### Finding a target bulk modulus within crystals that contain arsenic

Using PET-OMat-S+D3(BJ) in UPET, I calculate the bulk modulus of 13 crystals that contain arsenic one at a time until one gives 62.99 GPa within 2.00 GPa.

Earlier calculations provide the formation energy for each candidate, as follows.

| candidate | structure | formation energy (eV/atom) |
|---|---|---|
| CsZnAs | P-6m2 | -0.39 |
| Ga3AsP2 | Imm2 | -0.36 |
| Ga3SbAsP | Cm | -0.23 |
| Bi4AsSe4Br | C2/m | -0.31 |
| Co4SbAs3S4 | R3 | -0.55 |
| AlIn4As5 | I-4m2 | -0.20 |
| In5AsP4 | I-4 | -0.18 |
| Ga2AsP | Pmn2_1 | -0.34 |
| In5Sb2As3 | C2 | -0.11 |
| GaIn3Sb3As | Aem2 | -0.07 |
| Al3As2P | P6_3mc | -0.45 |
| Bi4Sb3AsTe6Se6 | Pm | -0.25 |
| Al5AsP4 | Imm2 | -0.54 |

In earlier results for crystals that contain arsenic, the bulk modulus mostly falls as the formation energy rises, so a higher formation energy points to a lower bulk modulus. I picked candidates on that basis. The first candidate is GaIn3Sb3As, with a bulk modulus of 46.06 GPa. That is too low, so I take a crystal with a lower formation energy next: In5AsP4, with -0.18 eV/atom. It gives 61.66 GPa. It matches the target of 62.99 GPa, so the search ends with this crystal.